Locating a crystal with a specified density among crystals that contain boron

Which of the 10 crystals that contain boron has a density of 3.3 g/cm³, to within 0.1 g/cm³? The density is calculated for one candidate at a time with PBE+D3 in Quantum ESPRESSO.

The mean atomic mass of each candidate is already known and is listed below.

```
candidate    structure  mean atomic mass (u)
AlBPN            P-6m2                  20.7
InBSbN           P-6m2                  65.3
AlBSbN           P-6m2                  43.4
AlBAsN           P-6m2                  31.7
BC2N              Pmm2                  12.2
GaBSbN           P-6m2                  54.1
GaBPN            P-6m2                  31.4
AlB3As4           Pmm2                  44.9
BN         zinc blende                  12.4
AlB3N4            Pmm2                  14.4
```

Among crystals that contain boron, a higher mean atomic mass has mostly gone with a higher density in earlier results. The search uses this to decide which candidate to try. We begin with AlB3As4, which gives 3.7 g/cm³. Since the value is too high, AlBAsN is tried next because of its lower mean atomic mass of 31.7 u. Its result is 3.3 g/cm³. As this falls within the tolerance, the search ends with this crystal after two runs.